**Dependence of the density of HgSe (zinc blende) on the share of Hg replaced by Zn and search for a target value**

Calculations with Stillinger-Weber, performed in LAMMPS 22 Jul 2025, are used to find the share of Hg replaced by Zn that brings the density of HgSe (zinc blende) to 7.57 g/cm³ within 0.10 g/cm³. Runs are possible at 0, 25, 50, 75 and 100 % only, and no other settings were considered.

At 50 %, a value of 6.95 g/cm³ is obtained. As the value is too low and one run gives no indication of the direction to take, the calculation is repeated at 75 %, yielding 6.17 g/cm³. The last two runs define a straight line that meets the target near 30 %. The closest setting that can be used is 25 %, which gives 7.63 g/cm³. This is within the tolerance of the target, 7.57 g/cm³, and the search was ended after three runs.